Finding the pressure that gives Ga2S3 (Cc) a chosen electronic permittivity

At which pressure does the electronic permittivity of Ga2S3 (Cc) reach 6.6, within 0.1? Calculations with PBEsol in the unnamed plane-wave code answer this. Calculations are available only at the following settings: 0, 2, 4 and 8 GPa.

The search begins at 0 GPa, where the result is 6.3. Since the first run already sat at one end of the range of settings and its value was too low, the remaining candidates all lie on one side of it. Of these, 4 GPa comes next, and it gives 6.8. If we draw a straight line through the last two results, it meets the target near 2.4 GPa. We run at 2 GPa, the closest setting available, and obtain 6.6. This is within the tolerance of the target, so the search ends here.